For La2O3 (P-3m1), the question is which biaxial strain in the (0001) plane yields a mean nearest-neighbour distance of 2.435 Å, within 0.001 Å. The answer is sought through PBE calculations performed with VASP 6.6.1. The admissible settings are limited to -0.5, 0, +0.5 and +1 %.

The search begins at 0 %, which gives 2.443 Å. At this stage the result is too high. It is known that stretching a crystal usually moves its atoms apart. The search therefore moves to -0.5 %, where the value is 2.435 Å. The target is thereby reached within the tolerance, which ends the search after a total of two runs.